# Minimum direct gap of Si2GeSnO8 (Pm) as a function of pressure

We want the pressure at which Si2GeSnO8 (Pm) has a minimum direct gap of 2.309 eV, give or take 0.020 eV. I used revPBE+D3(BJ) in GPAW 26.7.0 to find it. Before these calculations, the structures were relaxed with PBE. The runs are limited to 0, 2.5, 5 and 7.5 GPa.

Starting at 0 GPa, I got 2.057 eV. Since the first run already used a setting at the end of the range, there was nowhere to go but back. Its value had been too low. I moved to 2.5 GPa. That run gives 2.181 eV.

A linear estimate through the last two runs points to about 5.1 GPa. 5 GPa is the nearest setting available, and it gives 2.303 eV. That is within the tolerance, so the search stops here.